Screening crystals of three elements for a given minimum direct gap

Target: a minimum direct gap of 4.75 eV, within 0.20 eV, among 13 crystals of three elements. Candidates are computed one by one using G0W0@PBE in VASP 6.6.1. These calculations use structures relaxed with r2SCAN.

Each candidate with its known mean atomic mass:

| candidate | mean atomic mass (u) |
|---|---|
| Sr2ZrO4 (I4/mmm) | 47.21 |
| LaYO3 (P3m1) | 55.16 |
| SrCu2S2 (I4/mmm) | 55.77 |
| SrTiO3 (cubic perovskite) | 36.70 |
| Si4Ge3Sn (Pmm2) | 56.12 |
| PbTiO3 (Amm2) | 60.61 |
| CoAsS (Pca2_1) | 55.30 |
| ScGaO3 (P6_3/mmc) | 32.54 |
| CaZrO3 (cubic perovskite) | 35.86 |
| ZrWO5 (Pm) | 50.72 |
| Cs2SnCl6 (Fm-3m) | 66.36 |
| Na2ClF (P4/mmm) | 25.11 |
| BaCu2S2 (I4/mmm) | 65.71 |

For crystals of three elements, earlier results mostly pair a higher mean atomic mass with a smaller minimum direct gap, and this guides the search.

1. The first candidate is SrCu2S2, with a minimum direct gap of 1.70 eV.
2. Since the value is too low, we pick SrTiO3 with its lower mean atomic mass (36.70 u) and obtain 3.63 eV.
3. A linear estimate from the last two results points to a mean atomic mass near 25.63 u, so we take Na2ClF (25.11 u), the nearest remaining, and get 8.73 eV.
4. From a straight line through the last two points, the mean atomic mass should be near 34.15 u. We choose ScGaO3, with 32.54 u, and obtain 4.81 eV.

The target, 4.75 eV, is met within tolerance, so the search ends with this crystal after four runs.